Finding the share of Ni replaced by Pt at which ScNi5 (P6/mmm) reaches a given transverse speed of sound

The question is at which share of Ni replaced by Pt the transverse speed of sound of ScNi5 (P6/mmm) reaches 2.141 km/s, within 0.040 km/s. I answered it with MACE-MPA-0 calculations in MACE 0.3.16. Runs are possible only at 20, 60, 80 and 100 %.

The first setting is 20 %. The result is 2.795 km/s. With the first run at the limit of the range giving a value that was too high, every remaining setting lies on one side of it. Next in line was 80 %, which gave 1.974 km/s. A linear estimate through the last two runs gives about 68 %. 60 % is the nearest setting there, with 2.144 km/s. That meets the target: at 60 % the value is 2.144 km/s, after three runs.